**Identifying a crystal of suitable band gap among crystals that contain boron**

To find a band gap of 1.77 eV within 0.20 eV among 10 crystals that contain boron, the candidates are calculated one by one with DD-r2SCANH in VASP 6.6.1. Structural relaxation preceded these calculations and was performed with HSE06. The table below lists each candidate together with its mean atomic mass, which is known beforehand.

```
candidate	structure	mean atomic mass (u)
B2SbAs	P-4m2	55
B4SbP3	I-42m	32
Ga3BN4	P-43m	35
BN	wurtzite	12
BN	zinc blende	12
Al3B3SbP2N3	P31m	28
GaB3N4	P-43m	20
GaBN2	P-4m2	27
B8SbAsP6	Amm2	29
B2AsP	P-4m2	32
```

Within crystals that contain boron, earlier results link a higher mean atomic mass to a smaller value of band gap in most cases. The candidates are chosen accordingly. The calculation for B2SbAs, taken first, yields 1.13 eV. To raise the value, the next candidate is B4SbP3, with a lower mean atomic mass of 32 u. Its result is 1.65 eV. This crystal matches the target 1.77 eV, so the search stops here after two runs.